## Among films that contain aluminium, a crystal with the right ionisation energy

This search aims to find which of 12 films that contain aluminium reaches an ionisation energy of 4.7 eV, to within 0.1 eV. The calculations use PBEsol in VASP 6.6.1, one crystal after another. What earlier calculations tell us about the mean nearest-neighbour distance of the candidates is summarised in this table.

```
candidate          crystal structure    film  mean nearest-neighbour distance (Å)
YAlO3(11-20)                    R-3c  10.5 Å                                1.933
Al2InP3(11-20)                  P3m1   5.9 Å                                2.371
AlIn5N6(10-10)                  P31m   5.2 Å                                2.013
AlIn2Sb2As(11-20)               P3m1   4.4 Å                                2.620
ScAlTeC(11-20)                   R3m   7.6 Å                                2.112
Al4SbAs3(010)                     Cm  10.3 Å                                2.470
Al2GaSb3(010)                   Imm2  13.1 Å                                2.659
Al2InSb3(100)                   Imm2   4.4 Å                                2.656
InAlN2(11-20)                   P3m1   8.3 Å                                1.919
Al2GaP3(100)                   I-4m2   3.9 Å                                2.289
TaAlO4(010)                     Pbcn  11.3 Å                                1.838
AlGa2Sb3(100)                   Imm2   8.7 Å                                2.646
```

The choice is guided by a trend seen in earlier results for films that contain aluminium: those with a larger mean nearest-neighbour distance mostly have a lower ionisation energy.

The search starts with Al4SbAs3(010), which gives 5.2 eV. Being too high, the result points towards a larger mean nearest-neighbour distance, so Al2GaSb3(010) is tried next. Its mean nearest-neighbour distance is 2.659 Å, and it yields 4.7 eV. With that, the target of 4.7 eV is met within the tolerance, and the search has found its crystal after two runs.